## A crystal with a target volume per atom from a set of crystals that contain aluminium

We screen 14 crystals that contain aluminium for a volume per atom of 12.577 Å³, within 0.700 Å³, calculating one candidate after another with PBEsol in Quantum ESPRESSO. The candidates, with their known mean atomic mass:

| candidate | structure | mean atomic mass (u) |
|---|---|---|
| Al4FeHgSe8 | F-43m | 71.2 |
| AlGaAg2O4 | P2/m | 47.1 |
| AlGaB2N4 | Cm | 21.8 |
| KTi2AlO6 | Amm2 | 25.8 |
| Sc2AlBiO6 | P-6m2 | 42.2 |
| Sc3AlN4 | Pmmm | 27.2 |
| Al2Ga3InN6 | Cm | 38.5 |
| AlIn3P4 | P3m1 | 61.9 |
| AlIn3As4 | I-42m | 83.9 |
| AlIn5SbAs5 | Pm | 91.5 |
| Al5B2As5P2 | R3m | 42.4 |
| SrZrAl2O6 | I-42m | 32.9 |
| InAlN2 | Pmn2_1 | 42.5 |
| Al3B2N5 | R3m | 17.3 |

For crystals that contain aluminium, earlier results show mean atomic masses and volumes per atom rising together in most cases, and the choice of candidates follows this. The volume per atom of AlIn5SbAs5, the first candidate, comes out as 28.287 Å³. To lower the result, Al2Ga3InN6 is chosen for its lower mean atomic mass of 38.5 u. It gives 11.699 Å³. Linear estimation from the last two results suggests a mean atomic mass near 41.3 u. Among the remaining crystals, Sc2AlBiO6 with 42.2 u is closest and gives 12.789 Å³. At 12.789 Å³, Sc2AlBiO6 reaches the target of 12.577 Å³. In total, three runs were needed.